The task here is to find the share of Ca replaced by Mg at which the density of CaF2 (fluorite) comes to 3.25 g/cm³, within 0.01 g/cm³. We answer it by calculation with PBE in ABINIT 10.8.3. We are restricted to the settings 0, 25, 50, 75 and 100 %, since these are the only ones for which calculations can be run.

Starting at 50 %, we find 3.20 g/cm³. That lies below the target, but from one point we cannot yet tell the direction. A second run at 75 % gives 3.26 g/cm³. With this result inside the tolerance, the search is complete. It took two runs.